The search looks for the biaxial strain in the (001) plane that brings the band gap of Al2GaN3 (Cmc2_1) to 4.70 eV within 0.01 eV, using HSE06@PBE calculations in GPAW 26.7.0. Geometries were relaxed with PBEsol in a preceding step. Only the settings -2.4, -1.6, -0.8 and 0 % are available for runs.

Run 1 at −0.8 %: 4.78 eV. To find the direction from a result that is too high, a second run is made at 0 %, giving 4.69 eV. That is close enough to 4.70 eV, and no further runs are made.